This search looks among 10 films with (110) faces that contain phosphorus for a minimum direct gap of 1.41 eV, within 0.08 eV, calculating one candidate at a time with r2SCAN in VASP 6.6.1. Each candidate's mean nearest-neighbour distance, known from earlier calculations, is given in the following table.

| candidate | crystal structure | film | mean nearest-neighbour distance (Å) |
|---|---|---|---|
| MgGeP2(110) | I-42d | 4.1 Å | 2.273 |
| Ga2InP3(110) | Cmc2_1 | 3.9 Å | 2.318 |
| Al2AsP(110) | Pmn2_1 | 3.4 Å | 2.310 |
| Al2SbP(110) | – | 9 Å, P at the surface | 2.446 |
| GaP(110) | zinc blende | 5.8 Å | 2.334 |
| AlInP2(110) | I-42d | 4.0 Å | 2.343 |
| LuPO4(110) | I4_1/amd | 9.6 Å | 1.656 |
| AlP(110) | zinc blende | 13.5 Å | 2.343 |
| ZnSiP2(110) | I-42d | 3.8 Å | 2.190 |
| SrCaPCl(110) | P4/mmm | 12.1 Å | 2.879 |

Among films with (110) faces that contain phosphorus, a larger mean nearest-neighbour distance has mostly gone with a smaller minimum direct gap in earlier results. The search uses this as a guide.

The search begins with GaP(110), which gives 1.07 eV.

Al2AsP(110) follows, as its mean nearest-neighbour distance of 2.310 Å is smaller and the last result was too low. The result is 3.05 eV.

Since the result is too high, Ga2InP3(110) is chosen for its larger mean nearest-neighbour distance (2.318 Å). It gives 2.52 eV.

After three runs, no crystal matching the target of 1.41 eV was found. The results and the search rule place the required mean nearest-neighbour distance between 2.318 Å and 2.334 Å. No remaining candidate lies in this interval. Closest so far: GaP(110), with 1.07 eV.